# ZrHfO4 (P-4m2): adjusting the strain along [001] under uniaxial stress to match a given mean nearest-neighbour distance

The task: find the strain along [001] under uniaxial stress at which ZrHfO4 (P-4m2) has a mean nearest-neighbour distance of 2.056 Å, give or take 0.001 Å. Each trial is a PBEsol calculation run in CP2K. For this exercise, a calculation can be done at 0, +1, +2 and +3 %, but not in between or beyond these values.

Run one is at 0 % and yields 2.066 Å. We began at one end of the range and got a value above the target. The search can only continue in one direction now. Trying +2 % gives 2.056 Å. We are within the tolerance now, and the search stops.